Which of 12 crystals that contain arsenic has a density of 4.64 g/cm³, within 0.10 g/cm³? To answer this, the candidates are calculated one at a time with LDA in CP2K. The table below lists the mean atomic mass of each candidate. These values are already known.

| candidate | mean atomic mass (u) |
|---|---|
| Al3Ga2In3As8 (Pm) | 72.8 |
| Y2AsPO8 (I-4m2) | 34.3 |
| B4AsP3 (Amm2) | 26.4 |
| Ga2In2BiSbAs2 (Pm) | 106.2 |
| Y5AsTe3Se3 (P3m1) | 94.9 |
| MgGeAs2 (P3m1) | 61.7 |
| FeAgAs (P4/nmm) | 79.5 |
| Ga3In3As2N4 (P3m1) | 63.3 |
| B6As (R-3m) | 20.0 |
| GaAlAs2 (Pmc2_1) | 61.6 |
| Ga4SbAsN2 (P3m1) | 62.9 |
| Ga3InAs2P2 (P3m1) | 67.0 |

Earlier results for crystals that contain arsenic show that those with a higher mean atomic mass mostly have a higher density. This guides the choice.

The search starts with Ga3InAs2P2. It gives 5.01 g/cm³. This lies above the target. A crystal with a lower mean atomic mass is tried next: GaAlAs2, at 61.6 u. The result is 4.60 g/cm³. GaAlAs2 meets the target of 4.64 g/cm³ with 4.60 g/cm³. The search took two runs.